### Searching crystals that contain gold for a target mean nearest-neighbour distance

We search 13 crystals that contain gold for one with a mean nearest-neighbour distance of 2.389 Å to within 0.020 Å, running PBE calculations in Quantum ESPRESSO 7.5 one candidate at a time.

We already have the mean atomic mass for all candidates, as listed below.

| candidate | structure | mean atomic mass (u) |
|---|---|---|
| ScAuGe | P4_2/mmc | 105 |
| ZrInFeAu | P4mm | 115 |
| NiAu3 | Cu3Au type | 162 |
| CuAuI2 | P3m1 | 129 |
| InAuS2 | C2/m | 94 |
| LaAuO2 | P-6m2 | 92 |
| RbAu3O2 | P-3m1 | 118 |
| Ba2Au3Sb3O8 | R32 | 85 |
| AlAu2PbO4 | P-3m1 | 87 |
| Mg2ZnAu3 | R-3m | 117 |
| Au3Bi | Pmmn | 200 |
| InNiAu | P6_3/mmc | 123 |
| ZnAu3 | Cu3Au type | 164 |

In earlier results for crystals that contain gold, mean atomic mass and mean nearest-neighbour distance mostly rise together: a higher mean atomic mass tends to mean a larger mean nearest-neighbour distance. Our first calculation is for Au3Bi, and it gives a mean nearest-neighbour distance of 2.922 Å. With the result above the target, the next choice is CuAuI2, which has a lower mean atomic mass of 129 u. Its result is 2.666 Å. That is too high, so the next candidate should have a lower mean atomic mass: InAuS2, with 94 u. It gives 2.601 Å. Too high. We move to AlAu2PbO4, whose mean atomic mass is lower at 87 u, and get 2.072 Å. The last two results, joined by a straight line, call for a mean atomic mass of about 91 u. We take LaAuO2, the nearest remaining match at 92 u, and get 2.400 Å. This crystal is the one we were looking for, and the search stops here.